This section searches for the strain along [111] under uniaxial stress that gives BaZrO3 (cubic perovskite) a volume per atom of 14.843 Å³, with a tolerance of 0.010 Å³. All runs use rigid-ion Morse, as implemented in LAMMPS 22 Jul 2025. Calculations are available only at -2, -1, 0, +1 and +2 %.

We start at 0 %, which gives 14.778 Å³.

It is known that stretching a crystal usually gives it more volume. With the value so far too low, the search moves to +1 %, which yields 14.837 Å³. The result lies within the tolerance, so the search stops here.